## Adjustment of pressure to reach the required volume per atom of TaW2Mo2C5 (P3m1)

For TaW2Mo2C5 (P3m1), the pressure is varied until the volume per atom equals 10.51 Å³ within 0.01 Å³. Each run is a PET-OMat-S calculation in UPET 0.3.1. Calculations can be carried out for 0, 1.5, 3, 4.5 and 6 GPa only, and at no other setting.

Starting at 0 GPa, the calculation gives 10.69 Å³. Status: too high. Because pressure lowers the volume per atom, the search moves to 1.5 GPa, which yields 10.65 Å³.

A straight line through the last two runs reaches the target at about 6.8 GPa. The nearest available setting is 6 GPa, which gives 10.51 Å³. The target of 10.51 Å³ is met within tolerance, and the search stops here.